**Adjusting pressure to reach a target Fermi velocity for NbRu3 (Cu3Au type)**

To identify the pressure giving a Fermi velocity of 5.143 ×10⁵ m/s (tolerance 0.010 ×10⁵ m/s) for NbRu3 (Cu3Au type), we performed PBEsol calculations in GPAW at several settings. Runs are available at 0, 2.5, 5, 7.5 and 10 GPa and at no other settings.

At 0 GPa, the calculated value is 4.969 ×10⁵ m/s. Since the first run was made at an extreme setting and the value obtained was too low, the remaining settings all lie on one side. Of these, 2.5 GPa is the next, and it gives 5.028 ×10⁵ m/s. A linear estimate based on the last two points places the target near 7.4 GPa. We therefore ran at 7.5 GPa, the closest setting available, and obtained 5.139 ×10⁵ m/s. With the target of 5.143 ×10⁵ m/s now matched within the tolerance, the search ends after three runs.